## Which of the crystals that contain mercury has the wanted maximum zone-centre phonon frequency without LO shift

Using SevenNet-0 in SevenNet 0.13.0, we calculate the maximum zone-centre phonon frequency without LO shift of 14 crystals that contain mercury one at a time until one lies within 20.0 cm⁻¹ of 127.2 cm⁻¹.

The mean atomic mass of every candidate is already known and is listed below.

| candidate | mean atomic mass (u) |
|---|---|
| ScHgF4 (R-3m) | 53.59 |
| HgRuBiP (R3m) | 135.40 |
| AgHgO (P4/mmm) | 108.15 |
| ZnCd4HgS6 (Cm) | 75.66 |
| LaNiHgSi (Cmmm) | 106.57 |
| CdHg3Te2S2 (Cmm2) | 129.19 |
| Hg3TeS2 (P3m1) | 132.25 |
| Be3HgS4 (Cm) | 44.48 |
| Zn5HgO6 (P3m1) | 51.96 |
| NaAuHg (P-6m2) | 140.18 |
| Mg6HgO7 (I4/mmm) | 32.74 |
| MgHgBi (half-Heusler) | 144.62 |
| HgPb5Se2S4 (P-6m2) | 126.90 |
| Au2HgSiTe3S (Cm) | 129.68 |

Earlier results for crystals that contain mercury suggest a rule. Those with a higher mean atomic mass mostly show a lower maximum zone-centre phonon frequency without LO shift, and this steers the choice.

We start with Au2HgSiTe3S and obtain a maximum zone-centre phonon frequency without LO shift of 469.6 cm⁻¹.

This is too high, so the next candidate has a higher mean atomic mass: MgHgBi, with 144.62 u. It gives 113.4 cm⁻¹.

This crystal meets the target of 127.2 cm⁻¹, and the search stops here.